This work finds, by LDA calculations with Quantum ESPRESSO 7.5, the share of Al replaced by Ga for which the band gap of AlN (rock salt) equals 1.4 eV to within 0.2 eV. Geometry relaxation had been carried out with PBEsol before these calculations. The accessible settings are limited to 0, 25, 50, 75 and 100 %.

The first run, at 25 %, gives 1.7 eV. This is too high, and one run does not indicate the direction, so a second run at 75 % follows. It gives 0.7 eV.

Linear estimation from the last two points suggests about 40 %, so 50 % is run next, yielding 0.9 eV. No setting meets the tolerance. The target of 1.4 eV lies between the results for the neighbouring settings 25 % and 50 %, yet neither is close enough. The closest is 25 %, with 1.7 eV. A straight line between the two results reaches the target at about 34 %.